I looked for the biaxial strain in the (0001) plane at which the band gap of TiMnO3 (R-3) reaches 2.83 eV, within 0.02 eV, by calculating it with HSE06 in VASP 6.6.1. All calculations used structures that had previously been relaxed with PBEsol. Only -4.5, -3, -1.5 and 0 % can be used as settings.

A first run at 0 % results in 3.05 eV. First run: an extreme setting, and the value is too high. There is nothing further out in that direction, so the search moves the other way. -3 % gives 2.83 eV. This is within the tolerance of the target, so I stopped the search here.